The question here is which pressure gives BaMoO4 (I4_1/a) a density of 5.370 g/cm³, within 0.040 g/cm³. It is answered by a series of PBEsol calculations in VASP. Calculations are available only at the settings 0, 3, 6 and 12 GPa.

The initial run is made at 0 GPa and gives 5.036 g/cm³.
The value so far is too low. Since pressure raises the density, the next run used 3 GPa, which gave 5.258 g/cm³.
A further step in the same direction is needed, as the target was not yet reached. At 6 GPa, the result is 5.453 g/cm³.
The search ends without a suitable setting. The target of 5.370 g/cm³ falls between the results for the neighbouring settings 3 GPa and 6 GPa, yet both lie outside the tolerance. The nearest result is that of 6 GPa, at 5.453 g/cm³, and linear interpolation places the target at about 4.7 GPa.